Which biaxial strain in the (001) plane gives PtSeS (C2/m) a volume per atom of 17.69 Å³? The tolerance is 0.04 Å³. Runs with PBE+D3(BJ) in VASP settle this. Only the settings -2.4, -1.6, -0.8 and 0 % are available for runs.

The search starts at 0 %. The value there is 18.50 Å³. It is known that stretching a crystal usually gives it more volume. The value reached so far is too high. The next run therefore uses -1.6 %. Its result is 17.94 Å³. The last two runs define a straight line. It meets the target at about -2.31 %. At -2.4 %, the nearest setting, the value is 17.67 Å³. The tolerance is met. The search is complete after three runs.